Identifying a crystal with a prescribed effective electron mass among crystals that contain germanium

This section searches 15 crystals that contain germanium for one whose effective electron mass equals 0.18 mₑ, allowing a deviation of 0.04 mₑ. Each candidate is calculated separately in CP2K with PBEsol. Prior to these calculations, the crystal structures were relaxed with r2SCAN.

The minimum direct gap of each candidate is known from earlier calculations and is listed in the following table.

```
candidate  structure  minimum direct gap (eV)
SiGeO4        P2_1/c                     2.94
SiGeO4         P-6m2                     4.15
HfGeO4        P2_1/c                     2.54
ZrHfGe2O8        I-4                     4.16
SiGe3O8         P2/m                     2.14
ZrHfGe2O8         Pm                     3.95
Zr2GeSnO8        I-4                     3.69
MgSc2GeO6     P2_1/c                     4.44
Hf3Ge3N8         P-6                     1.52
HfSiGe2O8       Cmmm                     2.19
TiGeO4        P2_1/c                     1.39
Mg2SiGeO6         Cc                     3.77
GeSnO4        P2_1/c                     0.94
ZrGeO4        P2_1/c                     2.45
SiGeO4       P-42_1m                     2.93
```

In selecting candidates, use is made of the observation, based on earlier results for crystals that contain germanium, that a larger minimum direct gap is mostly associated with a larger effective electron mass. For SiGe3O8, the first crystal considered, the effective electron mass comes out as 0.28 mₑ. The result is above the target, which points to a crystal with a smaller minimum direct gap. For Hf3Ge3N8, with a minimum direct gap of 1.52 eV, the value obtained is 0.32 mₑ. The result for Hf3Ge3N8 moved away from the target, contrary to the rule of thumb, which shows that the minimum direct gap is not the only factor. To lower the result, a candidate with a smaller minimum direct gap is selected, namely GeSnO4 (0.94 eV). It yields 0.18 mₑ. The deviation from the target lies within the tolerance. This crystal is accordingly the one sought, found after three runs.